The volume per atom of ZnS (zinc blende) should come to 20.369 Å³, within 0.020 Å³. Calculations in SevenNet with SevenNet-l3i5 show at which biaxial strain in the (001) plane this happens. Runs are possible only at 0, +0.8, +1.6 and +2.4 %.

The first try uses +1.6 % and yields 20.473 Å³. The current result is too high. It is known that stretching a crystal usually gives it more volume. This points to +0.8 %, which gives 20.359 Å³.

That is within the tolerance. The search ends after two runs. To reach 20.369 Å³ exactly, interpolation suggests a setting of about +0.870 %.